The lattice parameter c of SnPb3S4 (P4/mmm) should reach 13.059 Å within 0.060 Å. The share of S replaced by Te is varied to find the point. Method: PBE, program: Quantum ESPRESSO 7.5. Calculations can be done for 0, 25, 50, 75 and 100 % and for no other settings.

The first run is at 0 %. It gives 11.972 Å. Run one was at an extreme setting. The value was below the target. Only one direction is left to search. 50 % was tried next. Result: 12.631 Å. By a straight line through the last two results, the target lies near 82 %. 75 % is the closest setting available. It yields 12.793 Å. The change was in the right direction. A further step to 100 % gives 13.074 Å. The value is within the tolerance. The target was 13.059 Å. Runs made: four runs.